I wanted the uniaxial strain along x at which Zr (hcp) has a pressure of 2.3 GPa, to within 0.1 GPa. To find it, I ran r2SCAN in the unnamed code. I have -3, -2.5, -2, -1.5, -1 and -0.5 % to choose from when setting up runs, and nothing in between.

At -1 % the result is 1.0 GPa. The result so far is too low. Since stretching a crystal lowers the pressure in it, I moved to -1.5 %, which gives 1.4 GPa. From a linear estimate over the last two runs, the target should be near -2.62 %. The nearest setting I can use is -2.5 %: 2.4 GPa. The target of 2.3 GPa is met within the tolerance, and the search stops.

For reference, I have collected all of these runs below in the order I ran them.

```
strain (%)  pressure (GPa)
-1                     1.0
-1.5                   1.4
-2.5                   2.4
```